At which strain along [100] under uniaxial stress does the band gap of AlInAsP (Pmm2) come to 1.05 eV, within 0.01 eV? Calculations with PBEsol in SIESTA answer this. Runs are available only at the following settings: -2, -1, 0, +1 and +2 %.

Run 1 at 0 %: 1.09 eV. The value is too high, and the direction of change is not yet known. A second run at -2 % gives 0.96 eV.

From a straight line through the two latest results, the target falls at roughly -0.6 %. The closest available setting is -1 %. It yields 1.05 eV. This is within tolerance of the target, and the search ends.

The table below lists every run described above, in order of execution.

| strain (%) | band gap (eV) |
|---|---|
| 0 | 1.09 |
| -2 | 0.96 |
| -1 | 1.05 |